The question addressed here is which biaxial strain in the (110) plane gives Al2GaAs3 (I-4m2) a mean nearest-neighbour distance of 2.505 Å, to within 0.002 Å. Runs are carried out with SevenNet-l3i5 in SevenNet. The available runs are restricted to 0, +1, +2 and +3 %.

Starting at 0 % yields 2.487 Å. It is known that stretching a crystal usually moves its atoms apart. With the present value too low, the search therefore moves to +1 %, which returns 2.494 Å.

A straight line through the last two runs reaches the target at about +2.6 %. The nearest available setting is +3 %, which gives 2.510 Å. Fitting a straight line to the last two results puts the target at roughly +2.4 %. The closest setting that can be used is +2 %, and it gives 2.502 Å. The target of 2.505 Å falls between the results for +2 % and +3 %, two neighbouring settings, and outside the tolerance of both. The search therefore closes with no setting found. The nearest result is 2.502 Å, from +2 %, and a straight-line estimate places the target at about +2.4 %.